**Finding a wanted shear modulus among crystals that contain lanthanum**

Find one of 9 crystals that contain lanthanum whose shear modulus is 18.24 GPa, within 3.00 GPa. You compute the candidates one after another using MACE-MPA-0+D3(BJ) in MACE.

The following table shows, for each candidate, the volume per atom that earlier calculations report.

```
candidate  structure  volume per atom (Å³)
LaLuSc2O6         R3                12.999
LaLuAl2O6     P4/mmm                10.248
LaAlAu2O4       C2/m                14.553
LaLuS3        P2_1/m                24.657
LaLuY2O6          Pm                13.977
LaAlCu2O4       C2/m                13.600
LaAlAg2O4       C2/m                14.785
NaLaTi2O6     P4/mmm                11.743
K2LaAlTe4       C2/m                33.445
```

For crystals that contain lanthanum, previous calculations show that volume per atom and shear modulus mostly move in opposite directions. A larger volume per atom thus points to a lower shear modulus, and we choose accordingly.

LaLuY2O6 comes first, with a shear modulus of 46.78 GPa. The result lies above the target. You move to a larger volume per atom and pick LaAlAg2O4 (14.785 Å³), which yields 35.89 GPa. That is too high, so the next candidate has a larger volume per atom: LaLuS3, with 24.657 Å³. It gives 25.04 GPa. A straight line through the two latest results reaches the target at a volume per atom of about 30.844 Å³. The best match left is K2LaAlTe4 (33.445 Å³), and it yields 16.64 GPa. That matches the target of 18.24 GPa, and the search ends after four runs.